Task: find the share of Se replaced by S at which the density of WMoSe4 (P-6m2) reaches 8.0 g/cm³, within 0.1 g/cm³. Each run calculates the density with r2SCAN+D3(BJ) in the unnamed code. Only the settings 0, 25, 50, 75 and 100 % are available for runs.

At 100 %, the first calculation gives 6.3 g/cm³. Result of the first run, at the edge of the range: too low. The search therefore moves to the only side left and runs 75 %, obtaining 6.8 g/cm³. From a straight line through the last two results, the target lies near 15 %. At 25 %, the closest available setting, the result is 7.7 g/cm³. The linear estimate from the last two runs is about 8 %. The next run uses the nearest available setting, 0 %, and gives 8.0 g/cm³. The result lies within the tolerance of the target, and the search stops after four runs.